Setting the volume per atom of AlInSbN (Cm) by way of the biaxial strain in the (010) plane

We look for the biaxial strain in the (010) plane that brings the volume per atom of AlInSbN (Cm) to 20.69 Å³ (tolerance 0.06 Å³), calculating with PET-MAD-S 1.6 in UPET. Calculations can be done at -2, -1, 0, +1 and +2 % and at no other setting.

We start at 0 % and get 20.10 Å³. We are too low at the moment. Since stretching a crystal usually gives it more volume, +1 % is the sensible next step. It comes out at 20.38 Å³. Drawing a straight line through the last two results gives roughly +2.1 %. The nearest setting we can use is +2 %, and it gives 20.71 Å³. This meets the target, and we stop.